Finding the pressure that gives AlInCdTe4 (I-4) the wanted minimum direct gap

Using PBE in Quantum ESPRESSO, we look for the pressure at which AlInCdTe4 (I-4) reaches a minimum direct gap of 1.02 eV, allowing 0.01 eV either way. The crystal structures had been relaxed with PBEsol before these calculations. Runs can only be done at the following settings: 0, 1, 2 and 3 GPa.

Starting at 0 GPa, we get 1.25 eV. The first run already used the setting at one end of the range, and the result came out too high. That leaves only the settings on one side, so the next run uses 2 GPa, which gives 1.11 eV. A linear estimate from the last two runs gives about 3.3 GPa. The nearest setting we can use is 3 GPa, and it gives 1.02 eV. With that, the result is inside the tolerance and no further runs are needed.